The question here is at which share of P replaced by N the volume per atom of AlP (zinc blende) reaches 10.2 Å³, within 0.5 Å³. It is answered with PBEsol calculations in VASP 6.6.1. Calculations for this entry are available only at 0, 25, 50, 75 and 100 %.

A first calculation at 75 % returns 12.6 Å³.

This is too high, and since a single run does not show which way to go, a second one is made at 100 %, giving 10.5 Å³.

The result lies within the allowed deviation from the target, so the search ends after two runs.